Searching among crystals of three elements for a set value of volume per atom

This search covers 15 crystals of three elements. The target is a volume per atom of 18.2 Å³, within 0.5 Å³. PBEsol calculations in GPAW are run for one candidate at a time. Below, the candidates are listed with their known mean atomic mass.

```
candidate,structure,mean atomic mass (u)
Li2InAu,F-43m,81
Si11Ge3C2,Cm,34
TiSiGe,P2/c,50
Li2AlPt,F-43m,59
Mo6SnS8,R-3,63
NbPt2Mo5,P-4m2,120
MgZnSe2,P6_3mc,62
MnFeGe4,I422,67
NiAu3Sn4,P-3m1,141
In4CuPd,I422,105
Co2SiGe,P4/mmm,55
TiSn3Se8,R-3m,86
LaWAs3,R-3c,110
Nb6AlSn,Pm-3,88
FeCo2O4,spinel,34
```

Earlier results for crystals of three elements show that those with a higher mean atomic mass mostly have a larger volume per atom. This trend guides the choice of candidates.

The search begins with LaWAs3, which gives a volume per atom of 22.2 Å³.

The result exceeds the target. So we choose TiSn3Se8, whose mean atomic mass is lower at 86 u. Its result is 25.2 Å³.

The result for TiSn3Se8 moved away from the target, against the rule of thumb. So mean atomic mass is not all that counts. To bring the result down, we look for a crystal with a lower mean atomic mass. Si11Ge3C2, at 34 u, gives 17.7 Å³.

This matches the target of 18.2 Å³ within the tolerance. It is the crystal that was sought.